Cd2HgSeS2 (P3m1): reaching a set density by adjusting biaxial strain in the (0001) plane

This part concerns Cd2HgSeS2 (P3m1). Using Stillinger-Weber calculations in LAMMPS, I search for the biaxial strain in the (0001) plane at which its density is 6.149 g/cm³, give or take 0.010 g/cm³. For this question I am limited to the settings -2.4, -1.6, -0.8 and 0 %, and I cannot place runs between them.

I started at -1.6 %, which gives 6.222 g/cm³. The value so far was too high. Since stretching a crystal usually lowers its density, I moved to -0.8 %, on the side this points to, and obtained 6.154 g/cm³. This meets the target within the tolerance, so I concluded the search after two runs.